Our goal here: a density of 4.784 g/cm³ for SiGe5 (Imm2), within 0.009 g/cm³, by choosing the right biaxial strain in the (001) plane. All runs are done with r2SCAN in the unnamed code. Calculations are limited to this set: -0.75, 0, +0.75 and +1.5 %.

The first run, at 0 %, gives 4.854 g/cm³. We know that stretching a crystal usually lowers its density. With the current value too high, that points towards +0.75 %, and the run there gives 4.807 g/cm³.

The last step went the right way but not far enough, so we go further, to +1.5 %. That gives 4.762 g/cm³. No available setting hits the target. The settings +0.75 % and +1.5 % are neighbours, and 4.784 g/cm³ falls between their results without either coming close enough. The best we have is +1.5 %, which gives 4.762 g/cm³. Interpolating linearly between them, the target would be reached at about +1.13 %.